We search 13 crystals that contain selenium for a minimum direct gap of 1.418 eV, allowing 0.100 eV either way. One candidate at a time, the minimum direct gap is calculated with r2SCAN in VASP. The structures used here come from an earlier relaxation with PBEsol.

The following table gives the known mean atomic mass for every candidate.

```json
[
  {"candidate": "TaCu3Te3Se (R3m)", "mean atomic mass (u)": 104},
  {"candidate": "Li2SeC2SN2 (Pm)", "mean atomic mass (u)": 22},
  {"candidate": "AlInSe3 (P6_3/mmc)", "mean atomic mass (u)": 76},
  {"candidate": "Cd4Te2SeS (R3m)", "mean atomic mass (u)": 102},
  {"candidate": "RbLuSe2 (R-3m)", "mean atomic mass (u)": 105},
  {"candidate": "Ge2Bi2Te4Se (Cm)", "mean atomic mass (u)": 128},
  {"candidate": "Mg3Se2S (I-4m2)", "mean atomic mass (u)": 44},
  {"candidate": "Be3Cd3SeS5 (P3m1)", "mean atomic mass (u)": 50},
  {"candidate": "Mg4TeSe3 (P3m1)", "mean atomic mass (u)": 58},
  {"candidate": "K5AgSe3 (P-62m)", "mean atomic mass (u)": 60},
  {"candidate": "LaBiSe2O (P4/nmm)", "mean atomic mass (u)": 104},
  {"candidate": "OsSbSe (P2_1/c)", "mean atomic mass (u)": 130},
  {"candidate": "Ge4SnTe4Se (R3m)", "mean atomic mass (u)": 100}
]
```

Earlier results for crystals that contain selenium show that those with a higher mean atomic mass mostly have a smaller minimum direct gap. We use this to guide the choice among the candidates. The first candidate is Li2SeC2SN2, and its minimum direct gap comes out at 4.532 eV. That is too high, so next we take a crystal with a higher mean atomic mass: Cd4Te2SeS, whose mean atomic mass is 102 u. It gives 0.537 eV. Drawing a straight line through the last two results, we expect the target near a mean atomic mass of 84 u. The closest remaining candidate is AlInSe3, at 76 u, which gives 0.385 eV. Here the rule of thumb did not hold, since AlInSe3 moved the result away from the target. The mean atomic mass is only part of the picture, and the search continues. We are too low, which points to a crystal with a lower mean atomic mass. With 50 u, Be3Cd3SeS5 fits, and it gives 2.186 eV. Joining the last two results with a straight line points to a mean atomic mass of about 61 u. Among the remaining crystals, K5AgSe3 is closest with 60 u. It yields 1.509 eV. This crystal matches the target of 1.418 eV, so the search ends after five runs.